The task is to find, among 8 crystals that contain carbon, a crystal with a degree of spin polarisation near the Fermi level of 12.40 % within 2.00 %. We calculate one candidate after another with r2SCAN, using the unnamed code. We first relax all structures with PBEsol and then carry out the calculations on them. Each candidate comes with a known mean atomic mass, listed in the table below.

| candidate | structure | mean atomic mass (u) |
|---|---|---|
| Mn4Co4CS | P4/mmm | 49.96 |
| CrMoCN | P3m1 | 43.49 |
| ErNbC2 | R-3m | 71.05 |
| Mn4Co4CN | P4/mmm | 48.15 |
| Fe4Co4CN | P4/mmm | 48.51 |
| EuZrC4 | C2/m | 48.54 |
| Co4Ni4CN | P4/mmm | 49.65 |
| Mn4Co4CO | P4/mmm | 48.35 |

To choose the next candidate, I rely on earlier results for crystals that contain carbon: those with a higher mean atomic mass mostly have a higher degree of spin polarisation near the Fermi level.

1. We begin the search with Co4Ni4CN. Its degree of spin polarisation near the Fermi level comes out as 74.64 %.
2. This is above the target, so we pick a crystal with a lower mean atomic mass next: Mn4Co4CN, with a mean atomic mass of 48.15 u. It gives 13.48 %.

The result falls within the tolerance, so this is the crystal the search is after.